Here is the search for a maximum zone-centre phonon frequency without LO shift of 632.7 cm⁻¹, within 20.0 cm⁻¹, among 14 crystals that contain lutetium. Each candidate was calculated in turn with SevenNet-0 in SevenNet.

Earlier calculations already give the volume per atom of every candidate, listed below.

| candidate | structure | volume per atom (Å³) |
|---|---|---|
| LaLuSi2O7 | C2 | 13.657 |
| Lu3PbS4 | Pm-3m | 21.526 |
| La2LuScO6 | Pm | 14.750 |
| Lu2HfSiO7 | Cm | 14.190 |
| LuScAl2O6 | Pmma | 9.965 |
| La2LuYO6 | P3m1 | 14.853 |
| LuNbO4 | P-4m2 | 11.211 |
| LuScTa2O8 | P2 | 12.346 |
| LuAg2RuO4 | C2/m | 14.461 |
| LuGaO3 | C2/m | 13.171 |
| LaLuAl2O6 | R32 | 10.645 |
| Lu2AlFeO6 | I4/m | 10.571 |
| LaLu2YO6 | R32 | 14.494 |
| LaLuSc2O6 | P4/mmm | 13.173 |

Among crystals that contain lutetium, a larger volume per atom has mostly gone with a lower maximum zone-centre phonon frequency without LO shift in earlier results. That steered which candidate I picked next.

I started with LaLuAl2O6, which gave 733.9 cm⁻¹. With the result too high, LuScTa2O8 came next because of its larger volume per atom (12.346 Å³). It gave 784.6 cm⁻¹. With LuScTa2O8, the value went the wrong way despite the rule of thumb. The volume per atom evidently isn't the whole story. To bring the value down, I chose La2LuScO6, with a larger volume per atom of 14.750 Å³, and it gave 564.7 cm⁻¹. A linear estimate from the last two results gives a volume per atom of about 14.007 Å³. The nearest candidate still left was Lu2HfSiO7 (14.190 Å³), which gave 965.9 cm⁻¹. Since the result was too high, I moved to a crystal with a larger volume per atom, LaLu2YO6 (14.494 Å³), and got 629.0 cm⁻¹. That matches the target of 632.7 cm⁻¹, so the search among the crystals ended here after five runs.